# Selecting from crystals that contain aluminium by Young's modulus

Among 13 crystals that contain aluminium, we look for a Young's modulus of 121 GPa, to within 7 GPa, running PET-MAD-S 1.6 in UPET 0.3.1 for one candidate after another. Earlier calculations give the formation energy of each candidate:

```
candidate     structure  formation energy (eV/atom)
ScAl2GaN4          P3m1                     −1.4130
Al8Bi4AsP3          R3m                     −0.2272
Al2SbAs          Pmn2_1                     −0.4132
Ti3Nb2Al11         P4mm                     −0.4244
AlGaIn2B2As6         Cm                     −0.1649
GaAlP2             P3m1                     −0.6216
Mg6AlSn           P-6m2                     −0.0585
AlCu2Ag           F-43m                     −0.0545
Al3CuPt            P3m1                     −0.6698
Ti4AlInN2         P-3m1                     −1.2725
AlCdS2F          P4/mmm                     −1.4776
Ti3Al2Mo3C4       P-3m1                     −0.5738
Al2CuAgS4           I-4                     −0.9506
```

Earlier results for crystals that contain aluminium show that those with a higher formation energy mostly have a lower Young's modulus. This guides the choice.

Starting with Ti4AlInN2 gives 250 GPa.

That is too high, so a crystal with a higher formation energy is next: Al2SbAs, whose formation energy is −0.4132 eV/atom. It gives 84 GPa.

Linear estimate: a formation energy near −0.6047 eV/atom. The closest remaining candidate is GaAlP2 at −0.6216 eV/atom, which yields 122 GPa.

The search ends here, after three runs: this crystal meets the target, 121 GPa.